### Determination of the thickness of a film with (110) faces at which ZnSe (zinc blende) attains a target minimum direct gap

The question addressed was at which thickness of a film with (110) faces the minimum direct gap of ZnSe (zinc blende) attains 1.81 eV, within 0.01 eV. It was answered by BLYP+D3(BJ) calculations performed with SIESTA. No runs can be carried out except at 6, 8, 10 and 12 Å.

A first calculation was made at 8 Å, yielding 1.98 eV. With the value above the target and only one run available, a second point was required. At 12 Å, 1.80 eV was obtained. The tolerance is met, and the search is concluded with two runs in total.